# Target in-plane stress of Fe2Ni3Pt3 (P4mm) and the biaxial strain in the (001) plane that yields it

This section determines the biaxial strain in the (001) plane that gives Fe2Ni3Pt3 (P4mm) an in-plane stress of −1.687 GPa, within 0.200 GPa, from EAM calculations in LAMMPS. The available settings are limited to -2, -1, +1 and +2 %.

A first run at +2 % gives a value of 0.969 GPa.

We know that more stretching needs more tensile stress. As the present value is too high, the search continues with +1 % and obtains 0.766 GPa.

The direction is right but the step too small, so the next run uses −1 % and gives −1.079 GPa.

From a straight line through the two most recent runs, the target lies at roughly −1.7 %. At −2 %, the closest available setting, we find −2.232 GPa.

The search ends without a match. The neighbouring settings −2 % and −1 % bracket the target of −1.687 GPa, yet both results lie outside the tolerance. −2 % comes closest, at −2.232 GPa, and a straight line between the two results crosses the target near −1.5 %.